Here we search for the biaxial strain in the (001) plane at which the strain normal to the plane of NbNi3 (I4/mmm) equals -1.5 % to within 0.1 %, using PET-MAD-S 1.6 in UPET. Calculations are only available at the following settings: -1.5, -0.75, +0.75 and +1.5 %.

The first run, at -0.75 %, gives 0.7 %.

So far the result is too high. We know that a crystal that is stretched in a plane usually gets thinner across it, and that points the search toward +1.5 %. The run with +1.5 % gave -1.4 %. This meets the target of -1.5 % within the tolerance, so no further runs are needed.